Searching tantalum-doped crystals for a wanted change in volume per atom

I looked for a crystal among 9 tantalum-doped crystals whose change in volume per atom is 3.1 %, allowing 0.1 % either way, using PBEsol in VASP 6.6.1 on one candidate at a time. Earlier calculations give the following distance to the site's neighbours for the candidates:

| candidate | crystal structure | defect | mean distance to neighbours (Å) |
|---|---|---|---|
| Hf2Nb2CN3 | Pm | Ta-doped, cell of 32 atoms | 2.2122 |
| BaSrZrTiO6 | F-43m | Ta-doped, cell of 40 atoms | 1.9805 |
| HfO2 | P4_2/nmc | Ta-doped, cell of 24 atoms | 2.0085 |
| Ca2Nb2O7 | Fd-3m | Ta-doped, cell of 44 atoms | 1.9732 |
| ZrHfTi2N4 | I4/mmm | Ta-doped, cell of 32 atoms | 2.1708 |
| MgZnSnO4 | Imma | Ta-doped, cell of 28 atoms | 1.8712 |
| NbSi3C4 | P3m1 | Ta-doped, cell of 32 atoms | 2.0775 |
| NaLiCrO4 | Cmcm | Ta-doped, cell of 28 atoms | 1.8561 |
| Zr3HfN4 | Pm-3m | Ta-doped, cell of 32 atoms | 2.2762 |

Among tantalum-doped crystals, a larger distance to the site's neighbours has mostly gone with a smaller change in volume per atom in earlier results, so I let that guide which candidate to try.

Starting with Ta-doped NbSi3C4, I obtain a change in volume per atom of 0.0 %. Too low, so I move to a smaller distance to the site's neighbours and pick Ta-doped MgZnSnO4 (1.8712 Å). The result is 1.0 %. To bring the value up I go to a smaller distance to the site's neighbours: Ta-doped NaLiCrO4 at 1.8561 Å gives 3.1 %. The result is close enough to 3.1 %, which makes this the crystal I was after.